At which biaxial strain in the (11-20) plane does the mean nearest-neighbour distance of MoN (NiAs type) come to 2.176 Å, within 0.002 Å? PBEsol calculations in VASP were used to find out. Runs were restricted to -1.6, -0.8, 0, +0.8 and +1.6 %.

The first run, at −0.8 %, gave 2.149 Å. Because stretching a crystal usually moves its atoms apart, and because the value so far was too low, the search continued with 0 %. This run gave 2.160 Å. The last two runs, joined by a straight line, indicated about +1.16 %. At +0.8 %, the closest available, the result was 2.167 Å. A straight-line estimate through the last two results gave roughly +1.83 %. Rounded to the nearest available setting, +1.6 %, this yielded 2.175 Å. This was within the tolerance, and the search ended after four runs.